**Selection from films with (110) faces by surface energy**

This search looked among 15 films with (110) faces for one with a surface energy of 1.196 J/m², within 0.060 J/m², calculating one candidate after another with PBE in GPAW.

Values of the mean nearest-neighbour distance from earlier calculations are given below for all candidates.

<table>
<tr><th>candidate</th><th>crystal structure</th><th>film</th><th>mean nearest-neighbour distance (Å)</th></tr>
<tr><td>Al3Co(110)</td><td>P4/mmm</td><td>9.7 Å</td><td>2.52</td></tr>
<tr><td>Al2Cu(110)</td><td>antifluorite</td><td>10.2 Å</td><td>2.51</td></tr>
<tr><td>GaIr(110)</td><td>CsCl type</td><td>8.7 Å</td><td>2.59</td></tr>
<tr><td>Ti2CN(110)</td><td>P4/mmm</td><td>4.3 Å</td><td>2.08</td></tr>
<tr><td>ZrCoBi(110)</td><td>half-Heusler</td><td>11.0 Å</td><td>2.59</td></tr>
<tr><td>MnCrTe2(110)</td><td>P4/mmm</td><td>8.6 Å</td><td>2.81</td></tr>
<tr><td>GePbSe2(110)</td><td>P4/mmm</td><td>14.9 Å</td><td>2.81</td></tr>
<tr><td>Al2CuRu(110)</td><td>P4/mmm</td><td>4.3 Å</td><td>2.57</td></tr>
<tr><td>Pd2SiGe(110)</td><td>P4/mmm</td><td>6.5 Å</td><td>2.58</td></tr>
<tr><td>ZrHfZn2(110)</td><td>P4mm</td><td>6.5 Å</td><td>2.78</td></tr>
<tr><td>BaS(110)</td><td>rock salt</td><td>9.1 Å</td><td>3.04</td></tr>
<tr><td>LiMgAs(110)</td><td>half-Heusler</td><td>11.0 Å</td><td>2.64</td></tr>
<tr><td>Ti3Mo4(110)</td><td>C2/m</td><td>12.7 Å</td><td>2.59</td></tr>
<tr><td>TiC(110)</td><td>zinc blende</td><td>6.7 Å</td><td>1.98</td></tr>
<tr><td>InP(110)</td><td>zinc blende</td><td>8.4 Å</td><td>2.55</td></tr>
</table>

Previous results for films with (110) faces indicated that the surface energy mostly fell as the mean nearest-neighbour distance rose, those with a larger mean nearest-neighbour distance having a lower surface energy. The search followed this.

The search began with LiMgAs(110), which gave 0.654 J/m². Since the value fell short of the target, Al2Cu(110), with its smaller mean nearest-neighbour distance of 2.51 Å, was taken next, giving 1.220 J/m². The crystal sought had been found, after two runs.